At which strain along [001] under uniaxial stress does the maximum zone-centre phonon frequency without LO shift of NiSi2 (fluorite) come to 355 cm⁻¹, within 1 cm⁻¹? The following runs with LDA in CP2K settle this. The available settings are -2.4, -1.6, -0.8 and 0 %. Calculations at any other setting cannot be requested.

The search begins with a run at 0 %, which gives 336 cm⁻¹. Since the first run already sat at one end of the range and fell short, the search can only continue in one direction. The next run uses −0.8 % and returns 345 cm⁻¹. The linear estimate from the last two runs is about −1.69 %, so the next run is at −1.6 %, the nearest available setting. It gives 355 cm⁻¹. Since this is close enough to 355 cm⁻¹, within the tolerance, no further runs are needed. The search took three runs in total.